Among 8 sheets that contain molybdenum, which one reaches a minimum direct gap of 1.1 eV, within 0.1 eV? We calculate the minimum direct gap with vdW-DF-cx in SIESTA 5.4.2, candidate by candidate.

Previous calculations already give one property for each candidate. That property is the mean nearest-neighbour distance. The table shows it.

| candidate | form | mean nearest-neighbour distance (Å) |
|---|---|---|
| MoTeSe | 2 layers | 2.6236 |
| MoO3 | 2 layers | 1.7787 |
| WMoS4 | 2 layers | 2.4109 |
| MoTe2 | 2 layers | 2.7435 |
| ZrMo2O8 | single layer | 1.7968 |
| MoTeS | single layer | 2.5353 |
| WMoTe2S2 | single layer | 2.5296 |
| MoS2 | parallel, S over S | 2.4112 |

Earlier results for sheets that contain molybdenum show a trend. Those with a larger mean nearest-neighbour distance mostly have a smaller minimum direct gap. We use this to guide the choice. First candidate: WMoTe2S2, with a minimum direct gap of 1.5 eV. We are above the target. We pick a crystal with a larger mean nearest-neighbour distance. That is MoTe2, with 2.7435 Å, and it gives 1.1 eV. This is the crystal we were looking for. Its result matches the target, 1.1 eV.